Density of Nb3VSe6 (P6_322) as a function of strain along [1-100] under uniaxial stress

The target is a density of 6.871 g/cm³ for Nb3VSe6 (P6_322), with a tolerance of 0.004 g/cm³. The setting varied is strain along [1-100] under uniaxial stress, and each point is calculated with PBEsol in GPAW 26.7.0. Calculations are available only at 0, +0.75, +1.5 and +2.25 %.

We start at 0 % and obtain 6.896 g/cm³. The search moves to +1.5 %, because the value is too high and stretching a crystal usually lowers its density. The result there is 6.842 g/cm³. A linear estimate from the last two points gives about +0.69 %. The closest setting available, +0.75 %, gives 6.869 g/cm³. The tolerance is met, and the search concludes.